Using rev-vdW-DF2 in VASP, we search for the pressure at which the lattice parameter c of AlGa2B3N6 (R3) equals 18.30 Å within 0.10 Å. The available runs cover 0, 1.5, 3 and 6 GPa, and no other settings.

Starting at 0 GPa, we obtain 19.57 Å. The current value is too high. We know that pressure usually shortens the lattice parameters. That points to 3 GPa as the next setting, and it gives 18.25 Å.

We are within the tolerance now, so the search stops here after two runs. By interpolation, the setting for exactly 18.30 Å is about 2.89 GPa.